## Searching crystals of space group R-3m for a given mean nearest-neighbour distance

The search covers 10 crystals of space group R-3m and seeks a mean nearest-neighbour distance of 2.592 Å, within 0.020 Å. Each step is one PBE calculation in Quantum ESPRESSO. Each candidate's mean atomic mass, known in advance, is given below.

```
candidate   mean atomic mass (u)
ZnHgS2                        83
MgGeN2                        31
Ga2SbP                        73
SrCaBr4                       75
Y2Sc2Al3N7                    32
ZrNbN2                        53
Nb4WC5                        62
Zr4HfSe10                     89
LaY4N5                        56
CaTi4Se8                      66
```

Guide: among crystals of space group R-3m, earlier results link a higher mean atomic mass with a larger mean nearest-neighbour distance in most cases. For ZrNbN2, the first candidate, the mean nearest-neighbour distance is 2.246 Å. The result is below the target. A higher mean atomic mass is needed, so SrCaBr4 (75 u) comes next and gives 3.118 Å. The last two results give a linear estimate of about 62 u for the mean atomic mass. Among the rest, Nb4WC5 (62 u) is nearest. It gives 2.219 Å. A straight line through the last two results puts the target at a mean atomic mass of about 67 u. Of those left, CaTi4Se8 (66 u) is nearest and gives 2.592 Å. The search is over: this is the crystal sought. Total: four runs.